Which of 12 crystals that contain lead has a mean nearest-neighbour distance of 2.5709 Å, to within 0.0400 Å? To find out, the mean nearest-neighbour distance is calculated for one candidate at a time with PET-OMat-S in UPET. For every candidate, the mean atomic mass is known in advance:

```
candidate,mean atomic mass (u)
GePbC (P3m1),97.3
Mn6GePb (P4/mmm),76.2
MgPb2S3 (P-3m1),89.1
Hg3Pb3Se4S2 (P4mm),133.6
Na2In3Pb3 (Pmmm),126.5
SnPb2Te2S (Cm),136.7
HfTiPb2O6 (P4mm),73.7
ZrTiPb2O6 (Pmm2),64.9
LaZn3Pb2 (P6/mmm),124.9
SiGe6Pb (Amm2),83.9
Zr10Pb7 (P-31m),139.0
Ge3Pb (C2/m),106.3
```

The choice is guided by what earlier results show for crystals that contain lead: those with a higher mean atomic mass mostly also have a larger mean nearest-neighbour distance.

1. The first candidate is ZrTiPb2O6, with a mean nearest-neighbour distance of 2.0455 Å.
2. Since the value is below the target, a crystal with a higher mean atomic mass comes next. GePbC, whose mean atomic mass is 97.3 u, yields 2.1915 Å.
3. Too low, so we turn to a higher mean atomic mass, choosing LaZn3Pb2 (124.9 u), which gives 3.0496 Å.
4. A straight line through the last two results puts the target at a mean atomic mass of about 109.5 u. The nearest of the remaining candidates is Ge3Pb, at 106.3 u, and it gives 2.5738 Å.

That settles it: this is the crystal that meets the target of 2.5709 Å.